Target: an in-plane stress of -2.3 GPa for PbTe (rock salt), within 0.4 GPa. Setting varied: biaxial strain in the (001) plane. Method: PBEsol in VASP. Only the settings -3, -1.5, +1.5 and +3 % can be used here, so any value in between has to be judged from these runs.

Run 1 is at +3 % and yields 3.2 GPa. At this point the result is too high. It is known that more stretching needs more tensile stress. Following that, the next run uses -1.5 %, and the value there is -2.2 GPa. This falls inside the tolerance, so no further runs are needed. In total the search took two runs.